**Matching a desired minimum direct gap within a set of crystals of space group Cm**

The question here is which of 9 crystals of space group Cm has a minimum direct gap of 1.886 eV, within 0.100 eV. The minimum direct gap is calculated with rSCAN in VASP 6.6.1, one candidate at a time. All structures were first relaxed with r2SCAN and then used as they were.

The candidates and their known mean atomic mass are these:

| candidate | mean atomic mass (u) |
|---|---|
| HfSnO4 | 60.20 |
| Ge2BiSbTe5 | 123.78 |
| Ta2Nb4S15 | 57.83 |
| Ta2Nb4Se15 | 91.34 |
| AlGa2InP4 | 50.64 |
| Ta2Nb4O15 | 46.36 |
| Sc5InN6 | 35.30 |
| Zn6Se5S | 68.27 |
| Cd5Se2S3 | 81.62 |

Earlier results for crystals of space group Cm show that those with a higher mean atomic mass mostly have a smaller minimum direct gap. This guides the choice of the next candidate. A first calculation for Cd5Se2S3 yields a minimum direct gap of 1.220 eV. This is too low, so we turn to a crystal with a lower mean atomic mass: Zn6Se5S, with 68.27 u. It gives 1.894 eV. The result agrees with 1.886 eV within the tolerance, so this is the crystal that was sought.